Target: a volume per atom of 14.0 Å³ for AlBSbN (Pmm2), within 0.1 Å³, reached by adjusting the pressure. Each run is an LDA calculation in SIESTA 5.4.2. The available settings are limited to 0, 3, 6, 9 and 12 GPa.

At 9 GPa, the first result is 13.1 Å³. The value so far is too low. Since pressure lowers the volume per atom, 6 GPa was run next. It gave 13.3 Å³. Not far enough yet. Continuing in the same direction, the run at 3 GPa gives 13.7 Å³. The last two runs, joined by a straight line, point to about 0.7 GPa. At 0 GPa, the nearest available, 14.1 Å³ is obtained. This result lies within the tolerance, so no further runs are needed. Total: four runs.